Among 14 crystals of space group Cmmm, I looked for one with a formation energy of -1.1988 eV/atom, within 0.1000 eV/atom, calculating the formation energy with PBEsol in Quantum ESPRESSO for one candidate at a time.

The known values of mean atomic mass for the candidates are these:

| candidate | mean atomic mass (u) |
|---|---|
| MgCdF4 | 35.45 |
| VCr2O6 | 27.88 |
| CaAgPt4 | 154.71 |
| Ti3NbCo12 | 58.98 |
| HfVSe4 | 90.89 |
| ZnCdO2 | 52.45 |
| VSnO4 | 38.94 |
| Ba2CaTi3O9 | 40.16 |
| AlFeCo2 | 50.17 |
| MgSn3 | 95.11 |
| CaLi4Ta4PbO14 | 50.95 |
| WMoO6 | 46.97 |
| Al3Pt5 | 132.04 |
| TaNbW4 | 168.20 |

For crystals of space group Cmmm, earlier results indicate that the formation energy is mostly higher where the mean atomic mass is higher. The choice of candidates followed this.

1. The search began with Ti3NbCo12, which gave -0.2402 eV/atom.
2. As the value was too high, I moved to VCr2O6, whose mean atomic mass of 27.88 u is lower. It gave -2.1567 eV/atom.
3. From a linear estimate through the last two results, a mean atomic mass of about 43.42 u would be needed. The nearest candidate left was Ba2CaTi3O9, at 40.16 u, giving -3.2108 eV/atom.
4. Contrary to the rule of thumb, Ba2CaTi3O9 moved the result away from the target. The mean atomic mass clearly does not decide the matter alone, and the search went on. To bring the value up, the next crystal needed a higher mean atomic mass. I took ZnCdO2, with 52.45 u, and the result was -1.1985 eV/atom.

This is the crystal I was looking for, so the search ends here.